Using VASP 6.6.1 with PBE, the effective electron mass is calculated for candidates from 11 crystals that contain aluminium, one at a time, until one reaches 0.268 mₑ within 0.040 mₑ. The band gap of each candidate is known from earlier calculations and is listed below.

```
candidate     structure  band gap (eV)
Al6Cd4SO12        I-43m          2.709
Al3BiO6              R3          2.719
Al3Ga3In2N8         P-4          1.626
Al2Ga3Sb2As3       Imm2          0.308
LaAl2FeO6           R32          0.743
Al3Ga2CuO8           P1          0.359
YAlGa2N4           P2/m          1.008
AlNO4            P6_3mc          4.279
YAl3N4             Cmmm          1.754
AlGaS3              R-3          1.378
LuAlBi2O6            R3          2.891
```

Among crystals that contain aluminium, a larger band gap has mostly gone with a larger effective electron mass in earlier results. This trend is used to choose which candidate to try.

LaAl2FeO6 is taken first, and its effective electron mass is 1.783 mₑ. Since the result is above the target, Al2Ga3Sb2As3 is chosen next for its smaller band gap of 0.308 eV. Its result is 0.032 mₑ. Drawing a straight line through the two latest results gives a band gap of about 0.367 eV. Al3Ga2CuO8, with 0.359 eV, is the nearest of those remaining and gives 0.623 mₑ. On the basis of the search rule and the values obtained, the required band gap lies between 0.308 eV and 0.359 eV. None of the candidates not yet calculated has a band gap in this interval, and the search therefore stops here. The nearest value obtained was 0.032 mₑ, for Al2Ga3Sb2As3.